A search among crystals that contain oxygen for a given shear modulus

To find a crystal among 12 crystals that contain oxygen whose shear modulus equals 57.4 GPa within 3.0 GPa, we calculated the shear modulus candidate by candidate using PBEsol+U in SIESTA. Values of the volume per atom for all candidates are available from earlier calculations and are listed below.

```
candidate,structure,volume per atom (Å³)
Li2MoSnO6,R-3,10.696
NiO,R-3m,9.079
BaSrZrTiO6,F-43m,13.362
GaIn2Cu3O6,P-3m1,12.964
CaTiO3,cubic perovskite,11.634
ZrGeO4,I-4m2,12.704
TaSbO5,Amm2,14.110
GaInCu2O4,P-3m1,12.521
SrTiO3,cubic perovskite,12.096
ScIn2Cu3O6,P-3m1,13.473
SnO,rock salt,16.247
SrCaTi2O6,Fm-3m,11.869
```

Earlier results for crystals that contain oxygen link a larger volume per atom to a lower shear modulus in most cases, and this tendency served as a guide in choosing among them.

We began with BaSrZrTiO6, for which the calculation yields 103.3 GPa. As the value lies above the target, the search continued with SnO, which has a larger volume per atom of 16.247 Å³ and gives 30.2 GPa. This is below the target, so we turned to a crystal with a smaller volume per atom, namely TaSbO5 (14.110 Å³), which gives 55.9 GPa. The crystal thus meets the target of 57.4 GPa within the tolerance and is the one the search was aimed at.